## Searching among crystals of space group P4/nmm for a given elastic constant C33

In this exercise we look among 11 crystals of space group P4/nmm for one with an elastic constant C33 of 315.97 GPa, within 5.00 GPa. The elastic constant C33 is calculated for one candidate at a time with SevenNet-0 in SevenNet.

Before starting, we gather the mean nearest-neighbour distance of each candidate from earlier calculations in the following table.

```
candidate   mean nearest-neighbour distance (Å)
ZrIrP2                                     2.56
ZrNbN2                                     2.20
LuHS                                       2.43
Hf2Cu3                                     2.70
BaCuOF                                     2.42
La2PN                                      2.53
ThSbS                                      2.82
NiPdPb                                     2.71
Mn2Al2SiGe                                 2.47
ThSbSe                                     3.02
ThSbTe                                     3.24
```

Since earlier results for crystals of space group P4/nmm show that those with a larger mean nearest-neighbour distance mostly have a lower elastic constant C33, we let the mean nearest-neighbour distance guide our choice.

The calculation for NiPdPb, our first candidate, yields 197.50 GPa. Since we are below the target, the next candidate should have a smaller mean nearest-neighbour distance. We choose ZrNbN2, whose mean nearest-neighbour distance is 2.20 Å, and get 316.31 GPa. That makes this crystal the one sought, and no further candidates need to be checked.